Among 9 crystals of space group P6/mmm that contain boron, one is sought whose longitudinal speed of sound equals 9.029 km/s to within 0.200 km/s. Candidates are calculated one by one with PET-OMAD-S in UPET 0.3.1.

The table lists the volume per atom of each candidate, taken from earlier calculations.

| candidate | volume per atom (Å³) |
|---|---|
| AlB2 | 8.455 |
| Hf3TaB8 | 9.525 |
| TiNbB4 | 8.725 |
| Hf3TiB8 | 9.435 |
| HfNbB4 | 9.389 |
| MgSc3B8 | 9.726 |
| VB2 | 7.662 |
| LuB2 | 10.924 |
| ZrNbB4 | 9.537 |

In earlier results for crystals of space group P6/mmm that contain boron, the volume per atom and the longitudinal speed of sound mostly move in opposite directions: a larger volume per atom comes with a lower longitudinal speed of sound. The search uses this. The first candidate is VB2. Its longitudinal speed of sound comes out as 10.653 km/s. The value lies above the target. Next comes TiNbB4, which has a larger volume per atom, namely 8.725 Å³, and gives 9.630 km/s. The last two results, taken on a straight line, point to a volume per atom near 9.349 Å³. The next candidate is therefore HfNbB4, at 9.389 Å³, which gives 7.370 km/s. No crystal was found. The volume per atom sought lies between 8.725 Å³ and 9.389 Å³, according to the results obtained and the rule that directed the search. There is no untried candidate within these bounds. Of the crystals computed in three runs, TiNbB4 came closest, with 9.630 km/s.